# Target density of LiAgS (half-Heusler) via control of share of Ag replaced by Na

The question is at which share of Ag replaced by Na the density of LiAgS (half-Heusler) equals 4.4 g/cm³, to within 0.1 g/cm³. It is answered by PBE calculations carried out in VASP 6.6.1. Runs are available only at the following settings: 0, 25, 50, 75 and 100 %.

The first run is made at 75 % and gives 2.4 g/cm³.

Since the value falls short of the target and a single point gives no slope, a run at 25 % follows. Result: 3.8 g/cm³.

From a linear estimate the target lies at about 4 %. At 0 %, the nearest available setting, the value is 4.5 g/cm³.

This value lies within the tolerance around the target of 4.4 g/cm³, so the search stops here.

The following table lists the runs above in the order in which they were made.

\begin{tabular}{lr}
\hline
share replaced (\%) & density (g/cm³) \\
\hline
75 & 2.4 \\
25 & 3.8 \\
0 & 4.5 \\
\hline
\end{tabular}